The question is which thickness of a hydrogen-capped film with (11-20) faces brings the electron affinity of Ge3Sn (R3m) to 4.158 eV, within 0.020 eV. Calculations with PBE in GPAW answer it. The available settings are 6.4, 8.5, 10.6 and 12.7 Å. No others can be run.

First setting: 8.5 Å. Result: 3.848 eV. The value is too low, and one run gives no direction. So the next run is at 12.7 Å. It gives 4.155 eV. This is close enough to 4.158 eV. The search is complete.